The biaxial strain in the (0001) plane is sought at which SrMg2N2 (P-3m1) has an elastic constant C33 of 183.10 GPa, within 0.90 GPa, using calculations with PBEsol in Quantum ESPRESSO. Runs could be performed at -0.8, 0, +0.8 and +1.6 % and at no other settings.

The first run, at +1.6 %, gives 175.58 GPa.

The first run, at the extreme end of the available settings, gives a value below the target, so only the settings on one side remain. The next is +0.8 %, which gives 180.58 GPa.

The last step went the right way but not far enough, so the next run is at -0.8 %. It gives 189.22 GPa.

By a linear estimate from the last two runs, the target lies at about +0.33 %. The nearest setting, 0 %, yields 185.16 GPa.

The search ends without a match. The settings 0 % and +0.8 % are neighbours whose results bracket the target of 183.10 GPa, though both miss the tolerance. The closest result is that of 0 %, at 185.16 GPa, and a linear estimate puts the target at about +0.36 %.